The aim is to identify which of 14 bismuth-doped crystals has a maximum gap near the Fermi level of 1.39 eV, within 0.07 eV. The maximum gap near the Fermi level is calculated for one candidate at a time with GFN1-xTB in tblite.

The table below lists the change in volume per atom of the candidates, as determined in earlier calculations.

| candidate | crystal structure | defect | change in volume (%) |
|---|---|---|---|
| WSeS | P3m1 | Bi-doped, cell of 36 atoms | 0.772 |
| Si5Ge3 | Cm | Bi-doped, cell of 32 atoms | 1.337 |
| Si3Ge5 | P3m1 | Bi-doped, cell of 72 atoms | 0.531 |
| WSe2 | P6_3/mmc | Bi-doped, −0.5% biaxial strain in the (0001) plane, cell of 24 atoms | 1.468 |
| BAs | zinc blende | Bi-doped, cell of 54 atoms | 1.511 |
| SiGe | Pmm2 | Bi-doped, cell of 32 atoms | 1.343 |
| Si3SnC4 | R3m | Bi-doped, cell of 32 atoms | 1.755 |
| Si5SnC6 | Cm | Bi-doped, cell of 48 atoms | 0.729 |
| Si8GeSn | R3m | Bi-doped, cell of 40 atoms | 0.313 |
| SiC | I-4m2 | Bi-doped, +0.5% biaxial strain in the (001) plane, cell of 32 atoms | 1.438 |
| GeSiC2 | P-4m2 | Bi-doped, cell of 32 atoms | 2.803 |
| Si4SnC5 | P3m1 | Bi-doped, cell of 40 atoms | 1.861 |
| Si7Ge3 | Cm | Bi-doped, cell of 30 atoms | 1.370 |
| WMoSe4 | P-6m2 | Bi-doped, +2.4% biaxial strain in the (0001) plane, cell of 24 atoms | -1.077 |

Among bismuth-doped crystals, a larger change in volume per atom has mostly been found together with a larger maximum gap near the Fermi level in earlier results, and the search is guided accordingly. Starting with Bi-doped WMoSe4, a value of 0.22 eV was obtained. As the last result is too low, Bi-doped Si8GeSn, with a larger change in volume per atom (0.313 %), was calculated next and gave 0.27 eV. To bring the value up, the next pick had a larger change in volume per atom. It was Bi-doped Si3SnC4, whose change in volume per atom was 1.755 %, and the result was 1.45 eV. The target is met by Bi-doped Si3SnC4, at 1.45 eV. The search required three runs.